## Adjusting shear strain between [001] and [100] in Ta2WMo3 (Amm2) until the mean nearest-neighbour distance matches the target

Question for this entry: at which shear strain between [001] and [100] does the mean nearest-neighbour distance of Ta2WMo3 (Amm2) come to 2.69 Å (within 0.01 Å)? I answer it with PBE runs in CP2K 2026.2. Runs are possible at 0, +2.25, +4.5 and +6.75 % and at no other setting.

I started at 0 % and got 2.74 Å. My starting point was already at the end of the range, and the result there was too high. That leaves only one direction to go, so the next run was +4.5 %, which gave 2.68 Å.

Good enough: the result is within tolerance, and I made two runs in total. I estimate by interpolation that exactly 2.69 Å lies at about +3.75 %.